This search aimed to find, among 13 crystals of three elements, one whose effective electron mass came within 0.020 mₑ of 0.377 mₑ. Each candidate was calculated in turn with PBEsol using VASP. Before the search, the minimum direct gap of every candidate was available from earlier work, and these values were tabulated as follows.

```
candidate	structure	minimum direct gap (eV)
VAlC2	R3m	1.4
MgHfO3	P4mm	2.3
Al5In2N7	I-4m2	1.7
LaNbS4	C2/c	0.4
Ba4Ti3O10	Cmce	2.0
CaCdO2	P-3m1	1.4
Mg3Ag2Se4	P-43m	0.7
HfSi5N8	I-4	3.4
Na3AgO2	R-3m	1.6
K2SnCl6	P2_1/c	2.9
MgSnO2	Pmmn	1.7
LiInS2	P3m1	0.6
TlAsO4	I-4	2.0
```

The choice was guided by earlier results for crystals of three elements, in which a larger minimum direct gap mostly went with a larger effective electron mass.

First, TlAsO4 was calculated, with a result of 0.516 mₑ. As the result lay above the target, Na3AgO2 was taken next for its smaller minimum direct gap of 1.6 eV, and it gave 0.762 mₑ. The calculation for Na3AgO2 did not follow the rule of thumb and led away from the target, so the minimum direct gap was not the only factor. Further candidates were then tried. Since the result was too high, the next candidate was chosen with a smaller minimum direct gap. This was LaNbS4 (0.4 eV), which gave 0.382 mₑ. This crystal therefore matched the target of 0.377 mₑ, and the search was complete after three runs.